Screening crystals of space group P6_3mc by maximum zone-centre phonon frequency without LO shift

Among 11 crystals of space group P6_3mc, we look for a maximum zone-centre phonon frequency without LO shift of 148 cm⁻¹ within 7 cm⁻¹, computing each candidate with rVV10 in the unnamed plane-wave code. The table below lists the mean nearest-neighbour distance of each candidate from earlier calculations.

| candidate | mean nearest-neighbour distance (Å) |
|---|---|
| ZnPbS2 | 2.49 |
| MoTe2 | 2.77 |
| ZnPbSe2 | 2.61 |
| MoTeSe | 2.64 |
| BiTeI | 3.17 |
| BiTeCl | 3.04 |
| SnS2 | 2.62 |
| GaInSe2 | 2.61 |
| BiTeF | 2.74 |
| BiTeBr | 3.10 |
| GaInS2 | 2.47 |

Among crystals of space group P6_3mc, a larger mean nearest-neighbour distance has mostly gone together with a lower maximum zone-centre phonon frequency without LO shift in earlier results, and the search makes use of this.

1. The first candidate is ZnPbSe2, and its maximum zone-centre phonon frequency without LO shift comes out as 218 cm⁻¹.
2. Since the result is too high, we go to a larger mean nearest-neighbour distance: MoTe2, at 2.77 Å, gives 273 cm⁻¹.
3. The rule of thumb fails for MoTe2, so more than the mean nearest-neighbour distance matters here. We go on with the search. To lower the result, we pick BiTeI, whose mean nearest-neighbour distance is larger at 3.17 Å. The calculation gives 147 cm⁻¹.

With its value inside the tolerance around the target of 148 cm⁻¹, this crystal completes the search after three runs.